At which pressure would the minimum direct gap of PbTe (rock salt) come to 0.999 eV, within 0.005 eV? We answered this with r2SCAN runs in GPAW. The available runs covered 0, 0.5, 1, 1.5 and 2 GPa and no other settings.

Starting at 0 GPa, we obtained 1.039 eV. With the first run at one end of the range and its value too high, the remaining settings all lay on one side. We ran 0.5 GPa next and obtained 1.014 eV. Following a straight line through the previous two runs to about 0.80 GPa, we ran at the nearest setting, 1 GPa, and obtained 0.990 eV. Between the neighbouring settings 0.5 GPa and 1 GPa the result passed the target of 0.999 eV, but both values were outside the tolerance. We therefore recorded 1 GPa, whose value of 0.990 eV was closest, and noted that a straight line between the two results reached the target at about 0.81 GPa.